The biaxial strain in the (0001) plane needed for a target minimum optical phonon frequency in Al2O3 (R-3c)

For Al2O3 (R-3c) we search for the biaxial strain in the (0001) plane that gives a minimum optical phonon frequency of 275 cm⁻¹ within 1 cm⁻¹. Each run is a PBE calculation in VASP. Only -2, -1, 0, +1 and +2 % are available as settings for a run.

At 0 % the result is 287 cm⁻¹.
Above target. To learn which way the value moves, we run at -1 % as well and obtain 292 cm⁻¹.
Fitting a straight line to the last two runs gives an estimate of about +2.4 %. We take +2 %, as close as we can get, and obtain 275 cm⁻¹.
That meets the target of 275 cm⁻¹ within the tolerance, so no further runs are needed.